Which strain along [010] under uniaxial stress gives Al8In2Sb5P5 (Cm) a minimum direct gap of 1.25 eV, within 0.01 eV? Runs with HSE06@PBE in GPAW are used to find it. The input structures had been relaxed with r2SCAN. Runs are available only at 0, +1.5, +3 and +4.5 %.

Starting at +1.5 %, the calculation gives 1.19 eV. The value is below the target. The direction is not yet known. A second run at +3 % gives 1.23 eV. The last step went the right way but not far enough. The next run is at +4.5 %. It gives 1.25 eV. No further runs are needed. The tolerance is met.